### Search for the biaxial strain in the (0001) plane at which AlGa2InO6 (R3) reaches a given density

For AlGa2InO6 (R3), the biaxial strain in the (0001) plane is varied until the density comes to 5.977 g/cm³ within 0.020 g/cm³. Runs use SevenNet with SevenNet-0. Runs are possible only at -2.4, -1.2, 0, +1.2 and +2.4 %.

Starting at +1.2 %, the result is 5.883 g/cm³.

With the value too low, the search moves toward 0 % because stretching a crystal usually lowers its density. That run gives 5.969 g/cm³. The tolerance is met, which completes the search after two runs.